Locating the pressure at which AlTlAs2 (P4/mmm) attains a given lattice parameter c

Using PET-MAD-S 1.6 in UPET, we determined the pressure required for the lattice parameter c of AlTlAs2 (P4/mmm) to equal 7.033 Å within 0.010 Å. Runs are available at 0, 1.5, 3 and 4.5 GPa and at no other settings.

An initial calculation at 0 GPa returned 7.217 Å.

It is known that pressure usually shortens the lattice parameters. With the current value too high, the search moved to 1.5 GPa, where the result was 7.112 Å.

A straight line through the last two points reaches the target at about 2.6 GPa. The nearest available setting is 3 GPa, which gave 7.037 Å.

The result is within the tolerance, and no further runs were needed. In total the search took three runs.